For TaMo3Se2S6 (P3m1), the biaxial strain in the (0001) plane that gives a density of 6.370 g/cm³, within 0.020 g/cm³, is sought with PBE+D3(BJ) calculations in VASP. Only the settings -4.5, -3, -1.5 and 0 % are available for runs.

At −4.5 %, the result is 6.713 g/cm³. It is known that stretching a crystal usually lowers its density. With the current value too high, the next setting is −3 %, giving 6.541 g/cm³.

The last two runs, joined by a straight line, point to about −1.5 %. −1.5 % is the closest available and gives 6.377 g/cm³. That is close enough to 6.370 g/cm³, within tolerance, so no further run is made.